## Which of the crystals of space group P-4m2 has the wanted Grüneisen parameter?

Using PBEsol in Quantum ESPRESSO, we calculate the Grüneisen parameter of 13 crystals of space group P-4m2 one at a time until one comes to 0.435, within 0.030. The following table summarises what earlier calculations tell us about the shear modulus of each candidate.

| candidate | shear modulus (GPa) |
|---|---|
| GaBAs2 | 67.15 |
| GaBN2 | 178.20 |
| Be2TeS | 50.92 |
| Li2ZnCdAs2 | 37.25 |
| Al2SbAs | 33.51 |
| In2AsN | 25.63 |
| Mg2TeSe | 13.11 |
| AlInP2 | 38.11 |
| In2SbAs | 21.88 |
| GaAlAs2 | 41.23 |
| Li2Al2SiGe | 52.34 |
| InBN2 | 114.45 |
| MgZnTe2 | 16.10 |

Among crystals of space group P-4m2, a higher shear modulus has mostly gone together with a larger Grüneisen parameter in earlier results. This helps us decide which candidate to try.

1. AlInP2 goes first, with a Grüneisen parameter of 0.534.
2. To bring the result down, we choose In2SbAs, whose shear modulus is lower at 21.88 GPa. The calculation gives 0.598.
3. The result for In2SbAs moved away from the target, against the rule of thumb, so the shear modulus is not all that counts. We carry on with the search. To bring the result down, we choose Mg2TeSe, whose shear modulus is lower at 13.11 GPa. The calculation gives 0.429.

With this result inside the tolerance, the search has found its crystal after three runs.